Screening crystals of space group Pm for minimum direct gap

Calculations with LDA in GPAW 26.7.0, carried out for one candidate at a time, are used to find which of 13 crystals of space group Pm has a minimum direct gap of 1.566 eV within 0.050 eV. Before these calculations, the structures had been relaxed using rev-vdW-DF2. The table below lists the candidates together with their known mean atomic mass.

| candidate | mean atomic mass (u) |
|---|---|
| GeSb2Te3Se | 111 |
| GeSnTeSe | 99 |
| Mo4Te5SeS2 | 97 |
| Pb8Te2Se3S3 | 140 |
| SnPbI2Br2 | 123 |
| Ge3SnO4 | 50 |
| Ge2Sn2TeS3 | 76 |
| Sn4TeSeS2 | 93 |
| Ge2Sn2Te3Se | 106 |
| Ge2Bi3SbTe8 | 137 |
| SnPb3O4 | 101 |
| Sn3Pb5TeSe7 | 130 |
| W3MoSe3S5 | 87 |

Earlier calculations on crystals of space group Pm indicate that mean atomic mass and minimum direct gap mostly move in opposite directions: a higher mean atomic mass usually accompanies a smaller minimum direct gap. The candidates are chosen accordingly.

Calculated first, W3MoSe3S5 has a minimum direct gap of 1.278 eV. As the result falls short of the target, the next candidate has a lower mean atomic mass. This is Ge2Sn2TeS3, at 76 u, which gives 0.469 eV. With Ge2Sn2TeS3, the result moves away from the target, which shows that the mean atomic mass is not all that counts. The search is continued. As the result falls short of the target, the next candidate has a lower mean atomic mass. This is Ge3SnO4, at 50 u, which gives 1.562 eV. This crystal is therefore the one sought, and the search ends.